**Setting the density of MgO2 (Pa-3) through the biaxial strain in the (001) plane**

Which biaxial strain in the (001) plane brings the density of MgO2 (Pa-3) to 3.45 g/cm³? We accept anything within 0.01 g/cm³. To find out, we run r2SCAN in the unnamed plane-wave code. The catch is that runs exist for -4.5, -3, -1.5 and 0 % and for nothing in between.

Start with 0 %. The value comes out at 3.31 g/cm³. Right now we are too low. From physics, stretching a crystal usually lowers its density. So the next run should use −3 %. That run gives 3.45 g/cm³. This is close enough to 3.45 g/cm³. We are done, after two runs.